Selection of a crystal from crystals of space group P-43m by its maximum zone-centre phonon frequency without LO shift

Among 12 crystals of space group P-43m, a crystal with a maximum zone-centre phonon frequency without LO shift of 361 cm⁻¹, within 20 cm⁻¹, is sought. Calculations with PBEsol in VASP 6.6.1 are carried out for one candidate after another. Listed below, for each candidate, is the bulk modulus as obtained in earlier calculations.

| candidate | bulk modulus (GPa) |
|---|---|
| GaAl3N4 | 199 |
| SrLiIn3P4 | 53 |
| Mg3Ag2S4 | 58 |
| SiGe3C4 | 195 |
| Mg3ZnTe4 | 39 |
| Ga3AlN4 | 191 |
| Zn4SeS3 | 75 |
| Na2Cd3Se4 | 36 |
| Na2Cd3S4 | 42 |
| Na3LiCl4 | 20 |
| Ti4PdPt3Si4 | 175 |
| SnC7 | 284 |

The choice was guided by earlier results for crystals of space group P-43m, in which the maximum zone-centre phonon frequency without LO shift is mostly higher where the bulk modulus is higher.

The calculation for the first candidate, Na2Cd3Se4, yields 264 cm⁻¹. A crystal with a higher bulk modulus is required, as the last value is too low. Mg3Ag2S4, whose bulk modulus is 58 GPa, yields 329 cm⁻¹. The straight line through the two latest results indicates a bulk modulus of about 69 GPa. Among those left, Zn4SeS3, at 75 GPa, is nearest. It yields 310 cm⁻¹. For Zn4SeS3, the value moves away from the target, which shows that the bulk modulus is not the only factor. The search is continued nonetheless. With the result too low, Ti4PdPt3Si4 is taken next, as its bulk modulus of 175 GPa is higher. It gives 366 cm⁻¹. The target 361 cm⁻¹ is thereby met, so this crystal was taken as the one looked for.